Question: at which share of P replaced by As does the lattice parameter a of SnP (rock salt) reach 5.7574 Å, within 0.0100 Å? Calculations with PBE in VASP answer it. Runs are available only at 0, 25, 50, 75 and 100 %.

Starting at 0 % gives 5.5922 Å. The first run sat at an extreme setting and came out too low. That leaves settings on one side only. 25 % is next. It gives 5.6514 Å. A straight line through the last two runs reaches the target at about 70 %. The nearest setting available is 75 %. It gives 5.7595 Å. This meets the target. At 75 % the value is 5.7595 Å. The search took three runs.

For reference, the table repeats all runs in the order they were carried out.

| share replaced (%) | a (Å) |
|---|---|
| 0 | 5.5922 |
| 25 | 5.6514 |
| 75 | 5.7595 |